This entry follows a search among 11 films that contain strontium for an ionisation energy of 5.988 eV, to within 0.100 eV. Each candidate was calculated in turn with r2SCAN in the unnamed plane-wave code. Below, each candidate is listed with its band gap as found in earlier calculations.

```
candidate          crystal structure                    film  band gap (eV)
Sr2ZnCu2S2O2(100)             I4/mmm                   4.0 Å           0.38
SrN6(010)                       Fddd                  11.5 Å           3.92
Sr10H2N5F3(001)                    –  13 Å, H at the surface           1.47
Sr3SiO(100)                     Pnma                   3.5 Å           0.27
SrSO3(010)                    P2_1/m                  15.7 Å           4.52
Sr2Fe2Se2OF2(100)             I4/mmm                   4.0 Å           0.34
SrCu2O3(100)                    Pmmn                   8.0 Å           0.15
SrCoGe2O6(001)                  C2/c                   7.9 Å           1.80
SrW2O6(010)                     C2/m                  13.2 Å           1.71
SrSnS2(010)                   P2_1/c                   5.8 Å           2.14
SrMg2As2(11-20)                P-3m1                   8.8 Å           1.70
```

Earlier data on films that contain strontium point the way here. Those with a larger band gap mostly show a higher ionisation energy. First in line is Sr3SiO(100). Its ionisation energy is 2.511 eV. Too low, so we looked for a larger band gap. The choice is SrN6(010), whose band gap is 3.92 eV, and the result is 5.842 eV. Drawing a straight line through the two most recent results gives a band gap of roughly 4.08 eV. Among those left, SrSO3(010) (4.52 eV) is nearest, and its result is 5.986 eV. This crystal is the one we were looking for, so the search stops here.